## Finding the pressure at which CsPbHCO3 (P-6m2) has the desired minimum direct gap

The aim is to find the pressure at which the minimum direct gap of CsPbHCO3 (P-6m2) comes to 1.03 eV, within 0.01 eV. Calculations with WC in GPAW are used for this. Before these calculations, the structures were relaxed with r2SCAN, which is not the method used here. Only the settings 0, 1.5, 3 and 4.5 GPa are available for runs.

The first run, at 4.5 GPa, gives 0.95 eV. Since the first run was made at an extreme setting and returned a value that was too low, the search can continue in one direction only. The next run used 3 GPa and gave 1.03 eV. The result lies within the tolerance of the target value, so the search is complete after two runs.